Among 13 crystals that contain tin, one with a density of 5.7 g/cm³ (tolerance 0.2 g/cm³) is sought. Candidates are calculated one by one using PBEsol in the unnamed plane-wave code. The known mean atomic mass of each candidate is listed below.

| candidate | structure | mean atomic mass (u) |
|---|---|---|
| Nb3Ru3Si2GeSn | Pm | 82.9 |
| SnS2 | Pbcn | 60.9 |
| HfSn3O8 | P-42m | 55.2 |
| AgSnAs | P4_2/mmc | 100.5 |
| SrCaSn2O6 | Fm-3m | 46.1 |
| Sn2Bi2Te5 | Cm | 143.7 |
| TiVSn2S8 | C2/m | 49.4 |
| Co2Sn3Pb | Fmm2 | 113.5 |
| Cu2AgSn | F-43m | 88.4 |
| Si3SnC4 | P3m1 | 31.4 |
| Cu3Ag3Sn2 | Pm | 94.0 |
| MgZn3SiSnO8 | R3m | 35.4 |
| GeSnSe2 | P4/mmm | 87.3 |

The choice of candidates follows a trend seen earlier for crystals that contain tin. Where the mean atomic mass is higher, the density is mostly higher as well.

Run 1: AgSnAs, 6.6 g/cm³. This is too high, so a crystal with a lower mean atomic mass is next: GeSnSe2, with 87.3 u. It gives 6.0 g/cm³. A straight line through the two latest points meets the target near a mean atomic mass of 80.7 u, so Nb3Ru3Si2GeSn (82.9 u) is chosen. Result: 8.2 g/cm³. Against the rule of thumb, the result for Nb3Ru3Si2GeSn increased the distance to the target. Mean atomic mass does not account for everything, so further candidates are calculated. Since the result is above target, SrCaSn2O6 is chosen for its lower mean atomic mass of 46.1 u. It gives 5.8 g/cm³. The search ends here with this crystal. Total: four runs.